The task is to find, among 11 crystals that contain tin, a crystal whose effective hole mass is 0.96 mₑ to within 0.09 mₑ. I run PBE calculations in CP2K 2026.2 for one candidate after another.

For each candidate, the band gap is known from earlier calculations and is given here.

| candidate | structure | band gap (eV) |
|---|---|---|
| Si4Ge5Sn | Cm | 0.3 |
| K2SnPbCl6 | P4/mmm | 1.4 |
| Cs2RbSn3I9 | P-3m1 | 0.4 |
| HfSiGeSnO8 | Cmm2 | 1.7 |
| Sr2HfSnO6 | C2/m | 3.8 |
| Cs2SnICl5 | I4mm | 1.6 |
| Sr3HfSn2O9 | P4/mmm | 1.5 |
| TiGe2SnO6 | R3m | 1.5 |
| Ge2SnS2O4 | P1 | 1.5 |
| CaSnS3 | R3m | 0.3 |
| HfSi2SnO8 | Pmmm | 1.7 |

For crystals that contain tin, earlier results suggest that the effective hole mass is mostly larger where the band gap is larger. I let this guide the search.

1. I start with TiGe2SnO6, whose effective hole mass comes out as 2.29 mₑ.
2. Too high, so the next candidate should have a smaller band gap. I pick CaSnS3, with 0.3 eV, which gives 1.01 mₑ.

After two runs, CaSnS3 gives 1.01 mₑ and so meets the target.